The search concerns P (Cmce) and asks which pressure brings its lattice parameter b to 10.13 Å, within 0.01 Å. The answer is obtained from PBE+D3(BJ) calculations in GPAW. Calculations are available only at 0, 0.5, 1 and 2 GPa.

Initially, a run is made at 0 GPa. It returns 10.19 Å.

So far the result is too high. It is known that pressure usually shortens the lattice parameters. The search therefore moves to 1 GPa, and the result there is 10.07 Å.

A straight line through the two most recent results suggests the target near 0.50 GPa. The closest available setting is at 0.5 GPa, and there the value is 10.13 Å.

This lies within the tolerance, and no further runs are required.